Selecting from crystals of three elements by their transverse speeds of sound

Calculations with r2SCAN+rVV10, carried out in the unnamed code for one candidate after another, are used to find which of 16 crystals of three elements has a transverse speed of sound of 0.8 km/s within 0.1 km/s.

Already available for all candidates is the mean atomic mass, listed in the following table.

```
candidate     structure  mean atomic mass (u)
CaBe3O4           I-42m                 16.39
Ca2SnO4            Pbam                 37.55
Ge7SnTe4             Cm                 94.79
MgSiP2            I-42d                 28.58
Ca4Sb2O          I4/mmm                 59.98
Ga2Te2S              Cc                 85.34
TaAlFe2         Heusler                 79.91
InCuSe2           I-42d                 84.08
InAgSe2           I-42d                 95.16
YPtSb      half-Heusler                135.25
GaInAs2           P-4m2                 83.60
SiPbO3             Cmcm                 56.66
ScTaO4             Pnc2                 48.32
AgAu3O2            R-3m                121.80
Zn2TeSe            P3m1                 84.33
Be3CdO4           I-42m                 25.43
```

Earlier results for crystals of three elements show that those with a higher mean atomic mass mostly have a lower transverse speed of sound. This trend guides the choice of candidates.

1. Calculated first, InCuSe2 has a transverse speed of sound of 2.0 km/s.
2. With the last value too high, AgAu3O2 is taken next, as its mean atomic mass (121.80 u) is higher. The calculation yields 0.8 km/s.

Here the target of 0.8 km/s is met, and the crystal in question has been found after two runs.